We want a crystal with a surface energy of 0.29 J/m², give or take 0.02 J/m², from a set of 11 films that contain tellurium. Each candidate gets its own PET-MAD-S 1.6 calculation in UPET 0.3.1.

For reference, the table below gives the mean nearest-neighbour distance of the candidates, taken from earlier calculations.

```
candidate,crystal structure,film,mean nearest-neighbour distance (Å)
Pb6TeSe2S3(100),C2/m,6.4 Å,2.71
Mg4TeSeS2(11-20),P3m1,6.3 Å,2.45
GeTe(11-20),R3m,10.5 Å,2.72
AlInTe3(0001),R-3,19.5 Å,2.82
Sb2Te3(010),Immm,9.4 Å,2.98
ZnCdTe2(11-20),R3m,9.0 Å,2.66
TaTe4(110),P4/mcc,18.8 Å,2.86
Rb2NiTe2(010),Immm,12.3 Å,2.95
CuTe(110),rock salt,7.6 Å,2.62
GeSnTeSe(11-20),R3m,8.5 Å,2.71
MgZnHgTe3(11-20),P3m1,4.5 Å,2.66
```

In earlier results for films that contain tellurium, the surface energy was mostly lower where the mean nearest-neighbour distance was larger. This helps decide which candidate to try.

1. The search opens with TaTe4(110), whose surface energy is 0.09 J/m².
2. The value falls short, so we pick ZnCdTe2(11-20), with a smaller mean nearest-neighbour distance of 2.66 Å. Its result is 0.28 J/m².

That fits the target of 0.29 J/m². The crystal is found after two runs.